The maximum gap near the Fermi level as a search criterion across point defects in crystals that contain silicon

We look among 8 point defects in crystals that contain silicon for one with a maximum gap near the Fermi level of 0.91 eV, within 0.06 eV. The maximum gap near the Fermi level is calculated for one candidate at a time, with PBEsol in VASP. Earlier calculations provide the following values of distance to the site's neighbours.

```
candidate,crystal structure,defect,mean distance to neighbours (Å)
HfSiO4,I4_1/amd,16.7% Al,1.7300
SiGeO4,Cmmm,"12.5% N, −1% biaxial strain in the (001) plane",1.8486
SiGeSn2O8,Cmmm,"In-doped, cell of 24 atoms",2.1086
Si3Bi2O9,P6_3/m,"Hf-doped, cell of 28 atoms",2.0471
SiGe,I-4m2,"P-doped, cell of 30 atoms",2.3761
SiGe4SnN8,C2/m,6.25% C,2.0312
Mg2SiSnO6,R3,"Cu-doped, cell of 40 atoms",2.1216
Hf2Si3C5,P3m1,"Y-doped, cell of 40 atoms",2.2435
```

The choice follows a trend from earlier results for point defects in crystals that contain silicon: where the distance to the site's neighbours is larger, the maximum gap near the Fermi level is mostly smaller.

First, Cu-doped Mg2SiSnO6: the maximum gap near the Fermi level is 1.90 eV.

Since the value is too high, we try Y-doped Hf2Si3C5. Its distance to the site's neighbours of 2.2435 Å is larger. The result is 0.88 eV.

Y-doped Hf2Si3C5 meets the target of 0.91 eV with 0.88 eV. This took two runs.